Calculations with SevenNet-0 in SevenNet 0.13.0 are used to search 8 crystals of space group P6_3/mmc that contain carbon for one whose maximum zone-centre phonon frequency without LO shift comes to 491.98 cm⁻¹, allowing a deviation of 10.00 cm⁻¹, with one candidate calculated at a time.

For each of the candidates, the bulk modulus is known from previous calculations, as summarised in the table that follows.

| candidate | bulk modulus (GPa) |
|---|---|
| Ti2Mo2SiC3 | 221.10 |
| Zr2TeC | 125.44 |
| Ti3Al3C5 | 199.21 |
| TiW3C2 | 172.84 |
| Zr2GaC | 120.36 |
| Zr2TaC | 152.19 |
| Nb3Al3C5 | 203.62 |
| TaW3C2 | 180.74 |

Previous results for crystals of space group P6_3/mmc that contain carbon suggest a common trend: where the bulk modulus is higher, the maximum zone-centre phonon frequency without LO shift is mostly higher as well, and the search draws on this. The first crystal calculated is Ti2Mo2SiC3, which gives 583.00 cm⁻¹. Because the value exceeds the target, Ti3Al3C5 is tried next, since its bulk modulus of 199.21 GPa is lower. It returns 784.77 cm⁻¹. The result for Ti3Al3C5 moved away from the target, contrary to the rule of thumb, which shows that the bulk modulus is not all that counts. The search nevertheless continues. With the value too high, the next choice is Zr2GaC, which has a lower bulk modulus of 120.36 GPa and gives 493.60 cm⁻¹. The search therefore ends with this crystal, which matches the target of 491.98 cm⁻¹ after three runs.